# Selection of crystals of space group R-3m that contain germanium by density

To find which of 10 crystals of space group R-3m that contain germanium came to a density of 3.36 g/cm³, within 0.09 g/cm³, candidates were calculated singly in the unnamed code with PBE.

For all candidates, the mean atomic mass was known beforehand:

```
candidate,mean atomic mass (u)
GeSe5,77.91
ZnGeO2,42.50
Ge2SbO3,52.50
PdGe2,83.89
Ge3Te2S,84.19
KGe2,61.45
RbGe2,76.91
Ge7I,79.41
Be3GeF2,22.94
Ge4I,83.48
```

For crystals of space group R-3m that contain germanium, earlier results indicated that the density was mostly higher where the mean atomic mass was higher. This rule guided the search. First, PdGe2 was taken, giving a density of 7.46 g/cm³. The result was too high, so a crystal with a lower mean atomic mass was taken next: Be3GeF2, whose mean atomic mass is 22.94 u. It gave 3.33 g/cm³. With this result the crystal sought was found, and no further candidates were calculated.